### A search over the share of P replaced by Sb for a wanted volume per atom of InP (zinc blende)

Target: a volume per atom of 34.4 Å³ for InP (zinc blende), within 0.5 Å³, reached by adjusting the share of P replaced by Sb. Method: PBEsol, in the unnamed plane-wave code. We can perform runs at 0, 25, 50, 75 and 100 %, but at no other settings.

Starting at 50 %, the result is 29.8 Å³.

This is too low. One run does not show which way to move, so a second run is made at 25 %. It gives 27.5 Å³.

A straight line through the last two runs reaches the target at about 100 %. The nearest available setting is 100 %, which gives 34.7 Å³.

The deviation from the target is now within the tolerance. The search therefore ends after three runs.